Screening crystals of space group P2_1/c for a target band gap

The question was which of 11 crystals of space group P2_1/c had a band gap of 2.9 eV, within 0.1 eV. I calculated the band gap for one candidate at a time with PBE+D3(BJ) in VASP. The mean nearest-neighbour distance of each candidate was already known from earlier calculations:

\begin{tabular}{lr}
\hline
candidate & mean nearest-neighbour distance (Å) \\
\hline
P2S3 & 2.136 \\
K2GeBr6 & 2.696 \\
Sb2O3 & 2.004 \\
CuIrAs2I2 & 2.546 \\
BiTeI & 3.006 \\
MnC2O6 & 1.360 \\
LiAuI4 & 2.714 \\
AgSb2 & 2.727 \\
GaH3O3 & 1.130 \\
CuTe2Br & 2.504 \\
SiSe2 & 2.292 \\
\hline
\end{tabular}

In earlier results for crystals of space group P2_1/c, the band gap was mostly smaller when the mean nearest-neighbour distance was larger, which I used to pick the next candidate.

The search began with CuTe2Br, for which I got 0.6 eV. The result fell short, so the next pick was MnC2O6, which has a smaller mean nearest-neighbour distance (1.360 Å). That gave 1.7 eV. Since the value was too low, I went for GaH3O3, with a smaller mean nearest-neighbour distance of 1.130 Å. It came out at 4.1 eV. After three runs, I stopped the search with nothing found. The target was 2.9 eV. The results and the search rule put the wanted mean nearest-neighbour distance between 1.130 Å and 1.360 Å, and no candidate left untried had a mean nearest-neighbour distance there. The nearest we got was GaH3O3, with 4.1 eV.